We searched for the biaxial strain in the (001) plane at which the volume per atom of Sc3In2N5 (I4/mmm) equals 11.94 Å³ to within 0.02 Å³. All runs used PBE as implemented in CP2K. Runs can be performed at -3, -2, -1 and 0 %, and at no other setting.

At 0 %, the first calculation gave 12.21 Å³. So far the result is too high. It is known that stretching a crystal usually gives it more volume. The search therefore moves to -2 %. There the value is 11.93 Å³. This lies within the tolerance of the target value. No further runs are needed.